On the pressure required for a prescribed electron mean free path at 300 K of MgB2 (P6/mmm)

This study seeks the pressure that brings the electron mean free path at 300 K of MgB2 (P6/mmm) to 22.68 nm, within 0.40 nm, by means of PBEsol calculations with the unnamed code. Calculations could be carried out only at 0, 5, 10 and 20 GPa.

A first calculation is made at 0 GPa, giving 19.49 nm. A result that is too low at the outermost setting leaves only one direction open. The subsequent run therefore used 5 GPa, for which the value was 21.58 nm. Moving further in the same direction, a run at 10 GPa is performed, giving 23.54 nm. The target of 22.68 nm lies between the results for 5 GPa and 10 GPa, which are neighbouring settings, but neither result falls within the tolerance. The closer of the two is 10 GPa, at 23.54 nm. Linear interpolation between them reaches the target at approximately 7.8 GPa.